For Hf2N (rutile), the strain along [001] under uniaxial stress is changed until the volume per atom comes to 15.580 Å³, within 0.005 Å³. Method: CHGNet 0.3.0. Program: the chgnet package. Runs are available only at 0, +1, +2 and +3 %.

Run 1 at +3 % gives 15.655 Å³. So far the value is too high. The search moves to +1 % because stretching a crystal usually gives it more volume. Result: 15.582 Å³. That is close enough to 15.580 Å³. Search done after two runs.